The question is which share of V replaced by Hf brings the mean nearest-neighbour distance of TiV3Mo8 (P-4m2) to 2.724 Å, within 0.003 Å. Each run uses r2SCAN in VASP. Only the settings 0, 33.3, 66.7 and 100 % are available for runs.

The first run, at 100 %, gives 2.799 Å.

The first run used the extreme setting and gave a value that is too high, so only settings on one side remain. The next is 33.3 %, which gives 2.734 Å.

Not far enough yet. Continuing to 0 % gives 2.726 Å.

That meets the target of 2.724 Å within tolerance. The search stops here, after three runs.

Every run described, listed in order:

| share replaced (%) | mean nearest-neighbour distance (Å) |
|---|---|
| 100 | 2.799 |
| 33.3 | 2.734 |
| 0 | 2.726 |